Among 9 bromine-doped crystals, one is sought whose substitution energy lies within 0.070 eV of 0.381 eV. Candidates are calculated one after the other, using r2SCAN in VASP 6.6.1.

The distances to the site's neighbours of the candidates come from earlier calculations. They are as follows.

| candidate | crystal structure | defect | mean distance to neighbours (Å) |
|---|---|---|---|
| ZnS | wurtzite | Br-doped, cell of 36 atoms | 2.6442 |
| Re3MoTe4S4 | R3m | Br-doped, cell of 24 atoms | 2.5179 |
| BiSeI | Pnma | Br-doped, cell of 24 atoms | 3.0371 |
| ScInSe2 | R3m | Br-doped, cell of 28 atoms | 2.8147 |
| CdCl2 | – | Br-doped, sheet, cell of 36 atoms | 2.7723 |
| PdTe2 | CdI2 type | Br-doped, cell of 27 atoms | 2.7787 |
| CaCl2 | Pnnm | Br-doped, cell of 24 atoms | 2.8700 |
| CdZnS2 | P3m1 | Br-doped, cell of 36 atoms | 2.7952 |
| InAuTe2 | R3m | Br-doped, cell of 28 atoms | 3.2181 |

Among bromine-doped crystals, those with a larger distance to the site's neighbours mostly have a lower substitution energy. The search uses this as a guide.

The first run is for Br-doped ZnS. Its substitution energy is 2.509 eV.

Above the target. The search turns to Br-doped BiSeI, whose distance to the site's neighbours is 3.0371 Å, a larger value. Its result is -0.349 eV.

By a straight line through the last two results, the target lies at a distance to the site's neighbours of about 2.9367 Å. Among those not yet calculated, Br-doped CaCl2 is closest, with 2.8700 Å. Its result is 0.474 eV.

Search closed without a match after three runs. The results so far and the search rule put the wanted distance to the site's neighbours between 2.8700 Å and 3.0371 Å. No untried candidate has a distance to the site's neighbours in that interval. The closest result was that of Br-doped CaCl2, at 0.474 eV.